To find the biaxial strain in the (0001) plane that brings the mean nearest-neighbour distance of ScInN2 (R3m) to 2.0939 Å within 0.0008 Å, runs with LDA in CP2K 2026.2 are made at several settings. Runs could be performed at -1.6, -0.8, 0, +0.8 and +1.6 % and at no other settings.

At 0 %, the first run yields 2.0869 Å. The value so far was too low. Since stretching a crystal usually moves its atoms apart, the next run moved to +1.6 %, which gave 2.0954 Å. The runs at 0 % and +1.6 % lie on either side of the target. At +0.8 %, between them, the value is 2.0912 Å. No setting met the target. The neighbouring settings +0.8 % and +1.6 % bracket the target of 2.0939 Å, but neither result falls within the tolerance. The closer of the two is +1.6 %, with 2.0954 Å, and a straight line between the two results reaches the target at about +1.31 %.